Which of 11 crystals of space group Pm has an effective hole mass of 2.35 mₑ, within 0.08 mₑ? The effective hole mass is calculated with PBEsol in CP2K, one candidate at a time. Before these calculations, the structures were relaxed with a different method, r2SCAN.

For each candidate, the minimum direct gap is available from earlier calculations, as listed here.

| candidate | minimum direct gap (eV) |
|---|---|
| ZrHfTi2O8 | 3.4 |
| NaCuH2S2 | 1.4 |
| ZnAl2SnN4 | 0.9 |
| La2Lu2N3F3 | 1.9 |
| WPbO5 | 1.4 |
| ZrHfGe2O8 | 4.0 |
| ZnCd3SeS3 | 1.0 |
| TaNbV2O10 | 1.9 |
| ZnPb3SeS3 | 1.5 |
| NaAgH2S2 | 1.5 |
| AlGa2In3P6 | 1.0 |

Among crystals of space group Pm, a larger minimum direct gap mostly goes with a larger effective hole mass, according to earlier results. This helps us choose the next candidate.

A calculation for ZnAl2SnN4 comes first and yields 0.54 mₑ.

Since the value is too low, we look for a larger minimum direct gap. ZrHfTi2O8, at 3.4 eV, gives 1.85 mₑ.

Too low. We therefore choose ZrHfGe2O8, whose minimum direct gap is larger (4.0 eV), and find 2.35 mₑ.

We have found the crystal we were looking for, which ends the search.